Here is how I searched the 15 crystals that contain silicon for one with a transverse speed of sound of 4.21 km/s, to within 0.10 km/s. Each transverse speed of sound was calculated separately with PBEsol in the unnamed plane-wave code. Each candidate's volume per atom was already available from earlier calculations, and the table below lists them.

| candidate | structure | volume per atom (Å³) |
|---|---|---|
| NbMoSi4 | Cmmm | 13.857 |
| SiC5 | P-3m1 | 7.180 |
| SiCO4 | P2 | 9.553 |
| Ge2SiN4 | Cc | 10.715 |
| In2SiF6 | Fm-3m | 16.443 |
| Mg3Si2GeP3N3 | P31m | 16.044 |
| TiTaSiC3 | Imm2 | 9.827 |
| V3MoSi2 | Fmm2 | 13.277 |
| CdCu2SiTe4 | Aem2 | 27.505 |
| Ti3Nb3SiGe2 | P-62m | 15.881 |
| VMoSiC | P3m1 | 11.677 |
| ZrRu2Si2 | I4/mmm | 15.312 |
| W4Si3Ge5 | Imm2 | 14.325 |
| Si3Ge11 | R3m | 22.134 |
| ZrCu2Si2 | I4/mmm | 14.036 |

Among crystals that contain silicon, a larger volume per atom has mostly gone with a lower transverse speed of sound in earlier results, which helped decide which candidate to try. The first candidate was ZrRu2Si2, with a transverse speed of sound of 3.33 km/s. This was too low, which called for a smaller volume per atom. I chose V3MoSi2 at 13.277 Å³, and the result was 4.19 km/s. That matches 4.21 km/s, so this crystal is the one the search was after.